Among 9 films with (110) faces, I looked for one with an electron affinity of 2.171 eV, within 0.100 eV. I calculated the electron affinity with PBE in VASP, one candidate at a time. From earlier calculations I already have the band gap of every candidate. They are listed here:

```
candidate       crystal structure    film  band gap (eV)
ZrCoSb(110)          half-Heusler   4.3 Å            0.2
Pb5Se3S2(110)                C2/m   4.1 Å            0.8
Li2BrCl(110)               P4/mmm   5.3 Å            5.3
BaSe(110)               rock salt  14.1 Å            1.7
LiBO2(110)                  I-42d   8.9 Å            5.5
K3GaP2(110)                  C2/c  14.6 Å            1.2
Al2Ga2PN3(110)               Fmm2   9.5 Å            0.9
Ga2InP3(110)               Cmc2_1  11.7 Å            1.5
LaOF(110)            half-Heusler  10.2 Å            3.7
```

For films with (110) faces, the earlier data suggest a pattern: the band gap and the electron affinity mostly move in opposite directions. So when I needed a smaller electron affinity, I looked at candidates with a larger band gap. For the first candidate, K3GaP2(110), I obtained 2.300 eV. Since the result was too high, the next candidate needed a larger band gap. I chose Ga2InP3(110), with 1.5 eV, and got 3.790 eV. Here Ga2InP3(110) went the wrong way, contrary to the rule of thumb. Clearly more than the band gap matters, and I went on from there. To bring the value down, I turned to a crystal with a larger band gap. That was LaOF(110), at 3.7 eV, which gave 1.069 eV. The result was below the target, so the next run was BaSe(110), with its smaller band gap of 1.7 eV. It gave 2.165 eV. With this result within the tolerance, the search is over after four runs, and this is the crystal I was after.